Finding the strain along [001] under uniaxial stress that gives TiWO4 (Cmmm) the wanted volume per atom

This entry tracks the search for the strain along [001] under uniaxial stress that brings the volume per atom of TiWO4 (Cmmm) to 10.81 Å³, within 0.01 Å³, using PBEsol calculations in VASP. Keep in mind that results exist only at 0, +1, +2 and +3 %.

A first calculation at 0 % comes out at 10.77 Å³. So far the result is too low. We know that stretching a crystal usually gives it more volume, so the search moves to +2 %. That run gives 10.85 Å³. From the last two runs, a linear estimate gives roughly +1.0 %. The next run is at +1 %, the nearest available, and gives 10.81 Å³. This is close enough to the target of 10.81 Å³, and the search ends after three runs.